**Search for a target transverse speed of sound among crystals of three elements**

Calculations with LDA in VASP 6.6.1 determine the transverse speed of sound of 9 crystals of three elements, one at a time, until one comes to 1.84 km/s, within 0.08 km/s.

Earlier calculations provide the volume per atom of all candidates. They are listed here.

| candidate | structure | volume per atom (Å³) |
|---|---|---|
| BePbN2 | I-42d | 11.6 |
| ScInO3 | R3c | 11.9 |
| LiBiF4 | R-3m | 12.8 |
| ZnCd3Te4 | P-43m | 31.5 |
| Sc2AlN3 | P-3m1 | 10.0 |
| ZnHg3Te4 | P-4m2 | 31.9 |
| CsYTe2 | R-3m | 36.6 |
| Cd3Te2Se | I-4m2 | 31.1 |
| AlNi4Ge3 | Im-3m | 12.0 |

Earlier data on crystals of three elements show that the transverse speed of sound is mostly lower where the volume per atom is larger. This holds for crystals of three elements and directs the search.

First, Sc2AlN3 is calculated: 6.15 km/s.

This is too high, so a crystal with a larger volume per atom is next: CsYTe2, at 36.6 Å³. It gives 1.86 km/s.

This is the crystal sought. The search took two runs.